Target for Ga3InSb2AsP (Cm): a density of 4.14 g/cm³, within 0.05 g/cm³. I change the share of Ga replaced by Al and calculate each setting with SevenNet-l3i5 in SevenNet 0.13.0. The settings open to me are 0, 33.3, 66.7 and 100 %, and nothing else.

Run 1 at 33.3 %: 4.82 g/cm³. Too high. With a single point I cannot tell the direction, so I tried 66.7 % as well and got 4.45 g/cm³. A straight line through the last two runs reaches the target at about 95 %. The nearest setting available is 100 %, which gives 4.11 g/cm³. This is within tolerance, so the search ends after three runs.

The table below collects the runs from this entry in the order I ran them.

| share replaced (%) | density (g/cm³) |
|---|---|
| 33.3 | 4.82 |
| 66.7 | 4.45 |
| 100 | 4.11 |